For MgO (rock salt), we searched for the thickness of a film with (110) faces yielding a surface energy of 1.968 J/m² within 0.003 J/m², with each run calculated at the MACE-MPA-0 level in MACE. Runs can be carried out only at 4.5, 10.4, 16.4 and 22.3 Å, with no intermediate settings.

The search starts at 22.3 Å with a result of 1.960 J/m².

With the first run placed at one end of the range of settings and its result too low, all remaining candidates lie on a single side. Among them, 10.4 Å comes next, and it gives 1.991 J/m².

The results at 10.4 Å and 22.3 Å enclose the target, so we continued at 16.4 Å between them, which gives 1.968 J/m².

This agrees with the target of 1.968 J/m² within the tolerance, and the search therefore ends here.